## VPt (Pmma): finding the strain along [100] under uniaxial stress that gives the wanted density

The question here is which strain along [100] under uniaxial stress gives VPt (Pmma) a density of 14.494 g/cm³, within 0.010 g/cm³. I calculated it with TM in VASP 6.6.1. The only settings available for runs are 0, +1.2, +2.4 and +3.6 %.

I began with 0 % and got 14.669 g/cm³. The result so far is too high. Since stretching a crystal usually lowers its density, I moved to +2.4 %, which gives 14.496 g/cm³. This meets the target of 14.494 g/cm³ within the tolerance, and I stopped after two runs.